Question: at which biaxial strain in the (110) plane does the mean nearest-neighbour distance of IrO2 (rutile) reach 1.958 Å, within 0.002 Å? Calculations with r2SCAN in VASP are used to find out. Calculations are limited to -2, -1, 0, +1 and +2 %.

At 0 % the result is 1.968 Å. Current value too high. As stretching a crystal usually moves its atoms apart, −1 % is the setting to try now. It gives 1.959 Å. This meets the target of 1.958 Å. Search ends.